Search for the strain along [001] under uniaxial stress at which SiGeN2O (Cm) reaches a set band gap

I want to find the strain along [001] under uniaxial stress at which SiGeN2O (Cm) has a band gap of 5.196 eV, within 0.010 eV. For this, I run HSE06@PBE calculations in GPAW. For the structures, I used those obtained earlier by relaxation with PBEsol. The protocol allows runs at -2.4, -1.2, 0, +1.2 and +2.4 % and at no other settings.

Run 1 is at 0 %. It gives 5.146 eV. With the value below the target and only one run done, I probe at +2.4 %. The result is 4.985 eV. From a straight line through the last two results, I expect the target near −0.7 %. At −1.2 %, the nearest setting I can use, the result is 5.192 eV. That meets the target of 5.196 eV within the tolerance, and the search ends after three runs.

The table below lists all runs described above, in the order in which I made them.

\begin{tabular}{lr}
\hline
strain (\%) & band gap (eV) \\
\hline
0 & 5.146 \\
2.4 & 4.985 \\
-1.2 & 5.192 \\
\hline
\end{tabular}